This section searches 10 crystals with the spinel structure for one with a band gap of 1.902 eV within 0.200 eV. Each candidate's band gap is calculated in turn with HSE06, using the unnamed code. Note on method: the structures were relaxed with r2SCAN ahead of, and independently of, the calculations reported here. Each candidate's mean atomic mass is known beforehand and is given in the table below.

| candidate | mean atomic mass (u) |
|---|---|
| MgAl2O4 | 20.32 |
| Cr2CoO4 | 32.42 |
| Al2CoO4 | 25.27 |
| ZnCr2S4 | 42.52 |
| Ga2CoO4 | 37.48 |
| ZnGa2O4 | 38.40 |
| Cr2FeTe4 | 95.75 |
| V2CoO4 | 32.12 |
| Fe2CoO4 | 33.52 |
| Cr2CdS4 | 49.23 |

In earlier work on crystals with the spinel structure, those with a higher mean atomic mass were mostly found to have a smaller band gap. Candidates are picked with this in mind. ZnGa2O4 is taken first, and its band gap is 4.403 eV. Since the result is above the target, Cr2CdS4 is chosen next for its higher mean atomic mass of 49.23 u. Its result is 1.977 eV. This crystal is therefore the one being looked for.